Target: a uniaxial stress of -1.3 GPa for TiNbCo6 (P4/mmm), to within 0.2 GPa, by varying the strain along [001] under uniaxial stress. Calculations were done with SevenNet-0 in SevenNet. The settings open to us are limited to -2, -1, +1 and +2 %.

We started at -1 %, which gives -0.8 GPa.

The current value is too high. As more stretching needs more tensile stress, -2 % is the sensible next step, and it gives -1.6 GPa. The target of -1.3 GPa is bracketed by -2 % and -1 %, which sit next to each other among the settings. Neither result is within the tolerance. -2 % is the nearer, at -1.6 GPa, and a straight line between the two reaches the target at about -1.6 %.